Among 13 crystals that contain copper, we look for one with a volume per atom of 15.00 Å³, to within 0.40 Å³. Candidates are calculated one after another with PBEsol in VASP. Known values of the mean atomic mass for the candidates are listed here.

```
candidate,structure,mean atomic mass (u)
AlInCuAuTe4,I-4,114.1
Sr2Cu3Br2O4,I4/mmm,53.6
ZnCu2O4,I4_1/amd,36.6
Cu6SbAsSe8,Amm2,75.6
ZnCr4CuO8,I-4m2,33.2
Al2CuRu,P4/mmm,54.6
Al3CuPtRh,P4mm,73.7
ScInCu2O4,C2/m,43.9
TiCoCuPt,P4mm,91.4
In2Cu2SnSb,P-4m2,99.5
NiCu2Ag,P2,73.4
Al2NiCuRu2,P4mm,63.1
SrCu2N2,P2/m,48.5
```

The choice of candidate rests on a trend from earlier results for crystals that contain copper. Those with a higher mean atomic mass mostly show a larger volume per atom.

1. The calculation for Sr2Cu3Br2O4, the first candidate, gives 18.03 Å³.
2. Above the target: the next choice is ZnCu2O4, with a lower mean atomic mass of 36.6 u, giving 10.89 Å³.
3. Joining the last two results by a straight line gives a mean atomic mass of about 46.4 u. Among those left, SrCu2N2, at 48.5 u, is nearest. Its result is 13.67 Å³.

Outcome of the search: no crystal found. The guiding rule, applied to the data collected, narrows the mean atomic mass of the wanted crystal to the range from 48.5 u to 53.6 u. No candidate left untried has a mean atomic mass inside it. Closest so far: SrCu2N2, at 13.67 Å³.